**Pressure as a means of setting the Poisson's ratio of Al4C3 (R-3m)**

The question addressed here is what pressure gives Al4C3 (R-3m) a Poisson's ratio of 0.259, within 0.003. It is answered by a sequence of PBEsol calculations in VASP 6.6.1. Calculations are available only at the following settings: 0, 5, 10, 15 and 20 GPa.

The initial setting is 20 GPa, and the corresponding result is 0.271. At the extreme setting used first, the value was too high. This leaves only the settings on one side to be tried. The run at 15 GPa gives 0.260. The target is thus met at 15 GPa, with a value of 0.260. The search took two runs.